Adjusting biaxial strain in the (0001) plane to reach a target density for GaInO3 (R32)

The aim is to find the biaxial strain in the (0001) plane at which the density of GaInO3 (R32) reaches 6.283 g/cm³, within 0.020 g/cm³. This is determined with RPBE calculations in SIESTA. Runs are available at -2.4, -1.2, 0, +1.2 and +2.4 % and at no intermediate or further settings.

Starting at 0 %, the calculated value is 6.369 g/cm³. It is known that stretching a crystal usually lowers its density. With the current value too high, this points to +1.2 % as the next setting. The run gave 6.281 g/cm³. This is within the tolerance, so the search ends after two runs.